We seek the biaxial strain in the (001) plane at which ZrPt3Si2Ge2 (Pm) attains an in-plane stress of 2.285 GPa, within 0.300 GPa, using PBE calculations in CP2K 2026.2. Calculations are, however, available only at -2, -1, +1 and +2 %, so the answer must be drawn from these settings alone.

At −2 %, the calculation yields −2.723 GPa. Because more stretching needs more tensile stress, a value that is too low indicates which side of the range to explore. The next run, at −1 %, yields −1.299 GPa. The change was in the right sense but too small, and +1 %, beyond the last setting, is tried next. This yields 1.202 GPa. Taking the last two results to lie on a straight line gives an estimate of about +1.9 %, and the run is made at the nearest available setting, +2 %. It gives 2.419 GPa. This falls within the tolerance, and the search concludes after four runs.